At which biaxial strain in the (0001) plane does AlInCu2O4 (P-3m1) have a density of 5.82 g/cm³, within 0.01 g/cm³? To be answered by PBE+D3(BJ) calculations in SIESTA 5.4.2. Runs are available only at -2.4, -1.6, -0.8 and 0 %.

Start at 0 %. Result: 5.75 g/cm³. The result is too low, and stretching a crystal usually lowers its density. That points to -0.8 %, which was run next and gives 5.82 g/cm³. The result is close enough to 5.82 g/cm³. Search ends.